This section searches 12 crystals that contain oxygen for one with an elastic constant C13 of 105 GPa within 3 GPa. Each candidate's elastic constant C13 is calculated in turn with MACE-MPA-0, using MACE 0.3.16. The formation energy of each candidate is known from earlier calculations and is listed below.

| candidate | structure | formation energy (eV/atom) |
|---|---|---|
| ScGa2BiO6 | R3 | -2.192 |
| Si2Bi2O | I4/mmm | -0.283 |
| K2TaSbO6 | P4/mmm | -2.238 |
| Ca3Zn2O5 | R-3m | -2.396 |
| Ba4Sn5PbO15 | P4/mmm | -2.164 |
| MgZn5O6 | R3 | -1.773 |
| LiAsO3 | R-3c | -1.456 |
| SrZrO2 | R3m | -2.602 |
| LiGaO2 | P4_12_12 | -2.155 |
| YbLaAl2O6 | P-3m1 | -3.006 |
| ZrGeO4 | I-4m2 | -2.544 |
| SrPbO3 | P3m1 | -1.689 |

Earlier results for crystals that contain oxygen show that those with a higher formation energy mostly have a lower elastic constant C13, and this guides the choice of candidates. A first calculation, for MgZn5O6, returns 92 GPa. This is too low, so a crystal with a lower formation energy comes next: LiGaO2, whose formation energy is -2.155 eV/atom. It gives 62 GPa. The result for LiGaO2 moved away from the target, against the rule of thumb, so the formation energy is evidently not the only factor. The search continues. With the value below the target, a candidate with a lower formation energy is needed, and YbLaAl2O6 (-3.006 eV/atom) gives 103 GPa. This is the crystal that was sought, and the search ends here.